Finding the share of Si replaced by Hf that gives TiSi3O8 (Immm) a target formation energy

We want to find the share of Si replaced by Hf that brings the formation energy of TiSi3O8 (Immm) to -2.799 eV/atom, give or take 0.040 eV/atom, using SevenNet-l3i5 in SevenNet. Runs can be done at 0, 33.3, 66.7 and 100 %, but not at any setting in between or beyond.

The first run, at 66.7 %, gives -3.094 eV/atom.

That is too low, and one run does not show which way to go, so a second run is made at 33.3 %. It gives -2.818 eV/atom.

This result is close enough, so no further runs are needed.